# Bi2Sb4Te9 (single layer): lattice parameter a against share of Te replaced by Se

For Bi2Sb4Te9 (single layer), the lattice parameter a is to be brought to 4.24 Å within 0.02 Å by choosing the share of Te replaced by Se. Runs use PBEsol in the unnamed code. Calculations are limited to 0, 33.3, 44.4, 88.9 and 100 %.

First run at 100 %: the result is 4.03 Å. The first run used the setting at one end of the range, and its value was too low. Only settings on one side remain, so 88.9 % is next. It gives 4.06 Å. A straight line through the last two runs reaches the target at about 22 %. The nearest available setting, 33.3 %, gives 4.19 Å. Drawing a straight line through the last two results puts the target near 12 %. At 0 %, the nearest available, the value is 4.27 Å. The search ends without a match. 0 % and 33.3 % are neighbours among the available settings, and their results bracket 4.24 Å, yet both fall outside the tolerance. The closer one is 0 %, with 4.27 Å. Linear interpolation puts the target at about 12 %.